The target is a band gap of 0.52 eV for HgS (zinc blende), with a tolerance of 0.04 eV. We vary the thickness of a film with (110) faces and calculate each setting with PBEsol in VASP. We can run the calculation at 4.2, 6.2, 8.3 and 10.4 Å, and at no other setting.

The search begins at 4.2 Å, with a result of 1.21 eV.

Because the first run already sat at the end of the range and came out too high, every remaining setting lies on one side of it. We therefore continued with 6.2 Å and obtained 0.86 eV.

The last step went the right way but not far enough, so we go on to 8.3 Å. It gives 0.71 eV.

The result moved toward the target without reaching it. Going further, to 10.4 Å, gives 0.50 eV.

This is within the tolerance, so the search ends here.